A target Grüneisen parameter among crystals of space group P-4m2

To find a crystal with a Grüneisen parameter of 0.77, within 0.02, among 8 crystals of space group P-4m2, we calculate the Grüneisen parameter of the candidates one by one, with PBEsol in Quantum ESPRESSO. The table below gives the Debye temperature of the candidates, as found in earlier calculations.

```
candidate  elastic Debye temperature (K)
Si3Ge                             522.09
MgHgTe2                           150.79
MgCdTe2                           168.23
GeSiC2                            880.26
HgCdTe2                           144.87
Be2TeSe                           381.48
HgCdSe2                           159.35
Zn2SeS                            308.32
```

We are guided by earlier results for crystals of space group P-4m2, in which those with a higher Debye temperature mostly show a larger Grüneisen parameter.

Our first choice is Si3Ge. The result is 0.50.

We are below the target, so we move to a higher Debye temperature and take GeSiC2 (880.26 K). The result is 0.77.

The search is complete after two runs, since this crystal meets the requirement.